# Picking a crystal by density from among crystals that contain sodium

Let's find a crystal among 13 crystals that contain sodium whose density is 1.86 g/cm³, within 0.20 g/cm³. We run the unnamed code with PBE on one candidate at a time. The mean atomic mass is known for each crystal on the list:

| candidate | structure | mean atomic mass (u) |
|---|---|---|
| Na2Al2O | Cmmm | 23.2 |
| Na3TlCl4 | Im-3m | 51.9 |
| NaCd | rock salt | 67.7 |
| NaSe3 | I4/mmm | 65.0 |
| NaCl | rock salt | 29.2 |
| NaTi2 | P6/mmm | 39.6 |
| Na4IN | I-4m2 | 38.8 |
| Na3Sb2 | R-3m | 62.5 |
| Na2Hg2Se3 | R-3m | 97.7 |
| NaMg2Si2 | Cmmm | 25.6 |
| NaReS2 | R-3m | 68.3 |
| Na4Bi | Im-3m | 60.2 |
| NaIn2 | P6/mmm | 84.2 |

Among crystals that contain sodium, earlier results show that a higher mean atomic mass mostly comes with a higher density. This guides which candidate we try next. Starting with NaMg2Si2, the density is 1.26 g/cm³. With the value below the target, Na4IN is tried next for its higher mean atomic mass of 38.8 u. The result is 1.96 g/cm³. That settles it: this is the crystal we were looking for, found after two runs.